For Sr3MgNb2O9 (P-3m1), the share of Sr replaced by Pb is sought at which the formation energy comes to −2.6418 eV/atom, with a tolerance of 0.0400 eV/atom. Each run is a PBE calculation in CP2K. Calculations are available only at 0, 33.3, 66.7 and 100 %.

At 66.7 %, the starting point, the value is −2.3475 eV/atom. The value exceeds the target, but one run alone does not reveal the direction to go. A second run at 100 % gives −2.0652 eV/atom. A straight line through the previous two results crosses the target at about 32 %. Taking the nearest available setting, 33.3 %, yields −2.6233 eV/atom. The value falls within the tolerance, which ends the search after three runs.